Out of 10 single layers, we look for a crystal whose electron affinity comes to 5.1 eV, allowing 0.1 eV. Its electron affinity is computed candidate by candidate with PBE in Quantum ESPRESSO.

Before the search begins, it helps to recall the band gap of each candidate, which earlier calculations have already provided. These values are given in the following table.

| candidate | band gap (eV) |
|---|---|
| Bi3SbTe3Se3 | 0.5 |
| CdHgBr4 | 2.2 |
| ZrTiSn2S8 | 0.2 |
| MgCdI4 | 2.3 |
| GeBiSbSe4 | 0.8 |
| VS2 | 0.0 |
| MnPtSe4 | 0.3 |
| CuI | 2.1 |
| Bi2Se2S | 0.9 |
| GeSnO2 | 2.9 |

For single layers, earlier results suggest that the band gap and the electron affinity tend to move in opposite directions: a larger band gap mostly comes with a smaller electron affinity. This guides the choice of candidates. We start with ZrTiSn2S8, for which the calculation gives 6.3 eV. Being above the target, the result points toward a larger band gap, so we calculate Bi2Se2S (0.9 eV) and find 5.1 eV. With that, the search is over, since this crystal matches the target within the tolerance after two runs.